### Required volume per atom for a given pressure of BeTe (zinc blende)

This memo records a search for the volume per atom at which BeTe (zinc blende) reaches a pressure of 2.2 GPa, give or take 0.3 GPa. All runs use revPBE in the unnamed plane-wave code. Only the following settings can be run: 21.254, 22.28, 23.249 and 23.672 Å³.

Starting point: 23.672 Å³, with a result of -1.0 GPa.

It is known that a smaller volume means a higher pressure. The value I have is too low, so I stepped to 23.249 Å³ on the appropriate side and obtained -0.1 GPa.

The straight line through the last two results meets the target at about 22.17 Å³. At 22.28 Å³, the closest setting, the result is 2.4 GPa.

This is close enough to the target of 2.2 GPa, and the search ends after three runs.